Selecting a crystal from crystals of space group R3m by its effective electron mass

Which of 12 crystals of space group R3m has an effective electron mass of 0.357 mₑ, within 0.020 mₑ? We calculate the effective electron mass one candidate at a time with rVV10 in VASP. The candidates and their minimum direct gaps, known from earlier calculations, are listed below.

```
candidate,minimum direct gap (eV)
MoSe2,1.372
MoAsF,1.287
ScAl2In2N5,0.937
Al2GaIn2N5,0.598
Al2In2BN5,0.581
InBi2SbS6,0.604
LiAsO3,0.760
GeSnTeSe,0.494
LiPO3,3.095
Ge4SnTe4S,0.748
Ge4PbTe4S,0.865
ScSbSe3,0.819
```

Earlier results for crystals of space group R3m show that those with a larger minimum direct gap mostly have a larger effective electron mass, and this guided the choice of candidates. For the first candidate, ScSbSe3, the calculation gives 0.425 mₑ. The result is above the target, so InBi2SbS6, with a smaller minimum direct gap of 0.604 eV, is calculated next and gives 0.221 mₑ. A linear estimate from the last two results places the target near a minimum direct gap of 0.747 eV, so we take Ge4SnTe4S, the closest remaining candidate at 0.748 eV, which yields 0.252 mₑ. To raise the result, we choose a crystal with a larger minimum direct gap, LiAsO3 at 0.760 eV, which gives 0.365 mₑ. This crystal therefore meets the target of 0.357 mₑ, which completes the search after four runs.